Calculations with GLLB-SC in GPAW, one candidate at a time, are used to find which of 14 crystals of three elements has an effective electron mass of 0.15 mₑ, allowing 0.02 mₑ. The crystal structures used here had previously been brought to equilibrium with PBEsol. Earlier calculations already provide the band gap of each candidate, listed in the table below.

| candidate | band gap (eV) |
|---|---|
| Al2SbAs (Pmn2_1) | 1.558 |
| Cd4SeS3 (Pm) | 2.071 |
| SrMgF4 (R-3m) | 11.421 |
| Si3Ge3N8 (Pm) | 5.199 |
| ZnBeTe2 (P3m1) | 2.675 |
| Li5SbO5 (C2/m) | 5.732 |
| MgZnSe2 (Fd-3m) | 1.259 |
| Mg6SeS5 (P31m) | 6.027 |
| RbBiS2 (R-3m) | 2.731 |
| AlInAs2 (I-42d) | 1.664 |
| Zr3Si3N8 (R-3m) | 2.637 |
| Zn2HgS3 (P3m1) | 1.731 |
| Al2GaN3 (P3m1) | 4.814 |
| PtGeF6 (R-3m) | 2.871 |

In earlier calculations on crystals of three elements, a larger band gap has mostly been accompanied by a larger effective electron mass, which gives the search a sensible direction.

The first candidate is RbBiS2, and its effective electron mass comes out at 0.31 mₑ.

The value lies above the target. A smaller band gap is needed, and AlInAs2, with 1.664 eV, gives 0.08 mₑ.

A straight line through the last two results puts the target at a band gap of about 1.989 eV. Of the crystals left, Cd4SeS3 comes closest with 2.071 eV, and it gives 0.15 mₑ.

With that, the target of 0.15 mₑ is met within the tolerance, and the search has found its crystal after three runs.